## Picking, from crystals that contain cadmium, a crystal with a chosen maximum zone-centre phonon frequency without LO shift

The task is to find, among 10 crystals that contain cadmium, a crystal whose maximum zone-centre phonon frequency without LO shift is 154 cm⁻¹ within 30 cm⁻¹. Each candidate is computed in turn with PBE in Quantum ESPRESSO.

Here are the candidates together with their mean nearest-neighbour distance, taken from earlier calculations.

| candidate | structure | mean nearest-neighbour distance (Å) |
|---|---|---|
| MgCd2MoO6 | I4/m | 2.017 |
| CaCd2Sb2 | P-3m1 | 2.978 |
| K2CdSe2O6 | R-3m | 1.989 |
| CdPbH4 | P4/mmm | 2.281 |
| MgCd2Te3 | P3m1 | 2.844 |
| Cd4PTe2Br | Pmm2 | 2.657 |
| MgCd2S3 | P3m1 | 2.516 |
| MgCd2Se3 | I-4m2 | 2.642 |
| CdPtF6 | R-3 | 2.004 |
| TaCd3 | Cu3Au type | 3.032 |

Earlier results for crystals that contain cadmium show that those with a larger mean nearest-neighbour distance mostly have a lower maximum zone-centre phonon frequency without LO shift. This guides the choice of the next candidate.

A first calculation on MgCd2S3 returns 344 cm⁻¹. Too high, then. Next is MgCd2Te3, whose mean nearest-neighbour distance of 2.844 Å is larger, and it yields 247 cm⁻¹. To bring the result down, the search picks a crystal with a larger mean nearest-neighbour distance: CaCd2Sb2 (2.978 Å). It gives 156 cm⁻¹. Since this crystal meets the target, the search is complete after three runs.